# Finding the strain along [0001] under uniaxial stress that gives Si5SnC6 (P3m1) the mean nearest-neighbour distance I want

Which strain along [0001] under uniaxial stress brings the mean nearest-neighbour distance of Si5SnC6 (P3m1) to 1.934 Å, within 0.001 Å, can be answered with PBE calculations in VASP, and that is what was done here. Runs are only possible at 0, +0.8, +1.6 and +2.4 %, so the answer has to come from one of those settings.

At 0 %, the first result is 1.906 Å.

At this point the result is too low. We know that stretching a crystal usually moves its atoms apart, so the search moves to +1.6 %, and that run gives 1.924 Å.

A linear estimate from the last two results points to roughly +2.49 %. Running at +2.4 %, the nearest setting to that, gives 1.934 Å.

That meets the target within the tolerance, so we can stop here.